## Hf3TiO8 (P2/m): band gap controlled by pressure

At which pressure does Hf3TiO8 (P2/m) attain a band gap of 2.777 eV, to within 0.005 eV? This was determined from r2SCAN calculations performed with VASP. Calculations are available only at the following settings: 0, 1.5, 3 and 6 GPa.

The first run, at 0 GPa, gives 2.731 eV.

A value below the target at the limiting setting restricted the search to the settings on the opposite side. Accordingly, 3 GPa was chosen for the second run, and it gave 2.779 eV.

At 3 GPa, the result of 2.779 eV lies within the tolerance, and the search ends after two runs.

Interpolated between the runs, exactly 2.777 eV would be attained at roughly 2.88 GPa.